**The density of TeO2 (P4_12_12) as a function of the strain along [001] under uniaxial stress**

At which strain along [001] under uniaxial stress does the density of TeO2 (P4_12_12) come to 6.117 g/cm³, within 0.008 g/cm³? This question is answered here with TM calculations in VASP. Only the settings -2, -1, 0, +1 and +2 % were available for the runs.

I started with a run at 0 %, which gives 6.159 g/cm³. It is known that stretching a crystal usually lowers its density. As the current value was too high, this pointed towards +1 %, and that run returned 6.120 g/cm³. That is within the tolerance, so this run concluded the search.